The maximum zone-centre vibration frequency of NiO (R-3m) is to reach 564 cm⁻¹, within 1 cm⁻¹, by a suitable choice of strain along [1-100] under uniaxial stress. Calculations with HSE06 in the unnamed plane-wave code find it. The available settings are limited to -3, -2, -1 and 0 %.

A first run at 0 % yields 555 cm⁻¹. An end setting was used first and its value is too low. Only one side is left to search, and -1 % comes next, with 558 cm⁻¹. By a straight line through the last two runs, the target lies at about -3.0 %. Running -3 %, the closest available, yields 564 cm⁻¹. The run at -3 % gives 564 cm⁻¹, close enough to 564 cm⁻¹. That ends the search after three runs.

The runs are listed below in the order in which they were made.

| strain (%) | max. vibration at Γ (cm⁻¹) |
|---|---|
| 0 | 555 |
| -1 | 558 |
| -3 | 564 |